At which biaxial strain in the (110) plane does the volume per atom of VFe3N (P4/mmm) reach 10.821 Å³, within 0.010 Å³? Calculations with MACE-MPA-0 in MACE answer this. The settings available for runs are -1.5, -1, -0.5 and 0 %, and no others.

The search begins with a run at 0 %, which gives 10.920 Å³. The value so far is too high. We know that stretching a crystal usually gives it more volume. This points to -1 % as the next setting. It gives 10.792 Å³.

Since the target falls between the results at -1 % and 0 %, -0.5 % comes next. There the value is 10.856 Å³. The target of 10.821 Å³ lies between the results for -1 % and -0.5 %. Neither result is within the tolerance. The closer one is -1 %, with 10.792 Å³. A straight line between the two results reaches the target at about -0.77 %.